Among 12 crystals of space group R-3m, one with a formation energy of -3.147 eV/atom, within 0.100 eV/atom, is sought. The formation energy is obtained with MACE-MPA-0 in MACE 0.3.16, one candidate per run. For each candidate, the mean nearest-neighbour distance from earlier calculations is given below.

| candidate | mean nearest-neighbour distance (Å) |
|---|---|
| La4Si3O12 | 1.928 |
| Fe3Pd2 | 2.622 |
| CoCuS2 | 2.193 |
| LaSiO | 2.401 |
| Mg4CdTe4Se | 2.939 |
| In2Ni3Cu3 | 2.581 |
| Al5Ni2 | 2.514 |
| La2AlAgAu4 | 2.894 |
| Y4Ti3SnO14 | 2.047 |
| Hf3C2 | 2.264 |
| Ba2Al2HgO6 | 1.965 |
| TiNbCo4 | 2.491 |

The choice is guided by earlier results for crystals of space group R-3m: a higher formation energy is mostly found where the mean nearest-neighbour distance is larger.

For the first candidate, In2Ni3Cu3, the formation energy comes out as -0.008 eV/atom. Above target. Next is La4Si3O12, chosen for its smaller mean nearest-neighbour distance (1.928 Å), with the result -3.202 eV/atom. This is within the tolerance. The search ends after two runs with this crystal.